The goal is a minimum direct gap of 2.25 eV, within 0.10 eV. We test 15 crystals of three elements one by one, using rSCAN in VASP 6.6.1. The volume per atom of the candidates, from earlier calculations, is listed below.

```
candidate	structure	volume per atom (Å³)
AlGa2P3	Imm2	20.3
Li5TaO5	C2/m	9.7
MgSiO3	R3c	8.3
ScHO2	Pnma	9.8
HfTiO4	Pmmm	11.4
MgAl2C2	P-3m1	11.3
BSbO4	I-4	13.1
AgHF2	R-3m	13.8
ZrHfO4	R-3m	10.8
InB3N4	P-43m	8.0
Ga3InN4	P3m1	12.4
Li6Br3N	Fm-3m	17.9
LaAlO3	P3m1	13.4
TiSi2O6	C222	15.6
ScB3N4	P-43m	7.8
```

Among crystals of three elements, those with a larger volume per atom mostly have a smaller minimum direct gap, according to earlier results. The search uses this trend.

First, ScB3N4: the minimum direct gap is 3.96 eV.

This is too high, so a crystal with a larger volume per atom is next: HfTiO4, with 11.4 Å³. It gives 2.26 eV.

The tolerance is met. The search is complete after two runs.